Using vdW-DF-C09 in SIESTA 5.4.2, we look for the pressure that brings the minimum direct gap of Pb3AsPO8 (R3m) to 3.346 eV, within 0.008 eV. The geometries used here come from an earlier relaxation with LDA. Now, runs can be done at 0, 2, 4 and 8 GPa, but not at any other setting.

First we try 0 GPa. That gives 3.179 eV. An extreme setting was tried first, and its value is too low. The search therefore moves to the remaining side, starting with 2 GPa, which yields 3.229 eV.

The linear estimate from the last two runs is about 6.7 GPa. We take 8 GPa, as close as we can get, which gives 3.341 eV. That result is within the tolerance, and the search ends.